SiGe (zinc blende): setting the electron affinity by thickness of a hydrogen-capped film with (110) faces

Target: an electron affinity of 3.49 eV for SiGe (zinc blende), within 0.02 eV. The setting varied is thickness of a hydrogen-capped film with (110) faces, and each run uses PBEsol in the unnamed code. Calculations are restricted to 5.9, 9.8, 13.7 and 17.6 Å, with no values in between.

At 5.9 Å, the first result is 3.23 eV.
Too low at the first, end-of-range setting. That leaves settings on one side only. The next, 13.7 Å, gives 3.59 eV.
The results at 5.9 Å and 13.7 Å lie either side of the target, so 9.8 Å comes next. It returns 3.49 eV.
That is close enough to 3.49 eV, and the search finishes here.